## The volume per atom of KLaSiS4 (P2_1/m) as a function of the strain along [100] under uniaxial stress

For KLaSiS4 (P2_1/m), the volume per atom depends on the strain along [100] under uniaxial stress. The aim is a volume per atom of 25.90 Å³, within 0.01 Å³. We calculate it with r2SCAN in VASP 6.6.1. Calculations are available only at the following settings: -1.5, -1, -0.5 and 0 %.

The first run, at 0 %, gives 26.01 Å³.

So far the result is too high. It is known that stretching a crystal usually gives it more volume. The search therefore moves to −0.5 %. The value there is 25.96 Å³.

The last two runs define a straight line. It meets the target at roughly −1.10 %. The closest setting available is −1 %, with a result of 25.90 Å³.

The result is close enough to 25.90 Å³. The search is complete after three runs.